**Setting biaxial strain in the (0001) plane to obtain a target band gap for GaIn3Cd2O8 (R-3m)**

At which biaxial strain in the (0001) plane would the band gap of GaIn3Cd2O8 (R-3m) come to 0.99 eV, within 0.01 eV? This was determined by PBE calculations in SIESTA. Runs were possible only at the following settings: -1.6, -0.8, 0, +0.8 and +1.6 %.

Starting at +1.6 %, the calculated value was 0.81 eV.

The first run sat at one end of the range of settings and fell short of the target. With settings left on one side only, +0.8 % was chosen next. It gave 0.89 eV.

The last two runs, joined by a straight line, pointed to about -0.20 %. At 0 %, the closest available setting, the result was 0.95 eV.

A straight line through the last two runs reached the target at about -0.53 %. The nearest setting available was -0.8 %, which gave 0.99 eV.

With the result within the tolerance around the target of 0.99 eV, the search was complete after four runs.